## Si2SnCO8 (P3m1): finding the pressure that gives the wanted band gap

Using HSE06@PBE in GPAW 26.7.0, I searched for the pressure at which Si2SnCO8 (P3m1) has a band gap of 4.805 eV, to within 0.020 eV. I used structures relaxed with PBEsol as input for these calculations. The available runs cover 0, 1.5, 3, 4.5 and 6 GPa and nothing in between.

My first calculation is at 0 GPa. It gives 4.689 eV. My first run used a setting at one end of the available range, and the value came out too low. That left only the settings on one side. I ran 3 GPa next, and it gave 4.916 eV. Drawing a straight line through the last two results puts the target at about 1.5 GPa. At 1.5 GPa, the nearest setting I can use, the result is 4.806 eV. That is close enough, so no further runs were needed.